Our target is a band gap of 4.1 eV, within 0.2 eV, among 11 crystals of space group P6_3mc. Candidates are calculated one at a time with r2SCAN in GPAW 26.7.0. The geometries used throughout were relaxed beforehand with PBE, a different method from the one used for the properties.

For guidance we list the known mean atomic mass of each candidate:

```
candidate  mean atomic mass (u)
HgS                       116.3
SiGe3                      61.5
ZnSe                       72.2
ZnS                        48.7
Zn2SeS                     60.4
GePbC2                     76.0
NaFeN                      30.9
SnC                        65.4
ZrC                        51.6
MgS                        28.2
ZrSiO4                     30.6
```

We are guided by earlier results for crystals of space group P6_3mc, in which a higher mean atomic mass mostly came with a smaller band gap.

The search starts with HgS, which gives 0.0 eV. To bring the result up, we pick a crystal with a lower mean atomic mass, namely SiGe3 (61.5 u), and obtain 0.3 eV. Since the value is too low, the next candidate should have a lower mean atomic mass. We chose MgS, with 28.2 u, and found 4.1 eV. This is close enough to 4.1 eV to satisfy the tolerance, and we take this crystal as the result.